Among 13 crystals of space group Pmm2, which one has an estimated Vickers hardness close to 3.4 GPa? We accept anything within 0.1 GPa. Each run is a PBE calculation in VASP. Earlier calculations already give the formation energy for each candidate. The table shows them.

```
candidate     formation energy (eV/atom)
GaInSbAs                           -0.18
In4Sb3P                            -0.12
Al3InSbAsP2                        -0.36
AlInAsP                            -0.38
Al2In2As3P                         -0.36
AlGaIn2P4                          -0.36
Al3InSbAs2P                        -0.35
Al4As3P                            -0.52
AlGaIn2As4                         -0.31
AlGaSbP                            -0.27
Al2In2SbAs2P                       -0.29
Al2GaInSb4                         -0.14
AlGaIn2Sb4                         -0.13
```

For crystals of space group Pmm2, a higher formation energy mostly goes with a lower estimated Vickers hardness. That is what earlier results show. So it guides which candidate we pick.

1. We start with GaInSbAs. The result is 3.9 GPa.
2. Too high. We move to In4Sb3P, whose formation energy is higher at -0.12 eV/atom. That gives 3.2 GPa.
3. Use the last two results for a linear estimate. It gives a formation energy near -0.14 eV/atom. The best match left is Al2GaInSb4, at -0.14 eV/atom, which gives 4.0 GPa.
4. The value is above the target. Next comes a crystal with a higher formation energy: AlGaIn2Sb4, at -0.13 eV/atom. Its result is 3.4 GPa.

This meets 3.4 GPa within the tolerance. So the search has found its crystal.